Matching a required density within a set of crystals of two elements

The task: among 11 crystals of two elements, find one with a density of 10.021 g/cm³, give or take 0.300 g/cm³. Each candidate is calculated separately with PBE, using Quantum ESPRESSO. For every candidate the mean atomic mass is already known. Here it is:

| candidate | mean atomic mass (u) |
|---|---|
| Ag3Au (Cu3Au type) | 130 |
| Hf2Sb (P4/nmm) | 160 |
| LaAg (CsCl type) | 123 |
| FeCo7 (Cmm2) | 59 |
| Cs2Se (P6_3/mmc) | 115 |
| MnAu4 (I4/m) | 169 |
| Al3Ru2 (I4/mmm) | 57 |
| RuMo (P4/mmm) | 99 |
| SiO2 (rutile) | 20 |
| Pd2Si (P-62m) | 80 |
| InPb (CsCl type) | 161 |

For crystals of two elements, earlier results show the mean atomic mass and the density mostly rising together, so a higher mean atomic mass suggests a higher density. That guides our choice.

1. Our first calculation is for FeCo7, and it gives a density of 8.886 g/cm³.
2. Since the result is too low, RuMo comes next. Its mean atomic mass of 99 u is higher. The calculation gives 11.044 g/cm³.
3. Drawing a straight line through the last two points, we expect the target near a mean atomic mass of 80 u. The closest candidate left is Pd2Si, at 80 u. Its result is 9.229 g/cm³.

At this point the exercise has a clear outcome. Following the rule, the wanted crystal should have a mean atomic mass from 80 u to 99 u, but no untried candidate lies in that interval. Of the crystals we did compute, Pd2Si came nearest, with 9.229 g/cm³. In all, the search took three runs.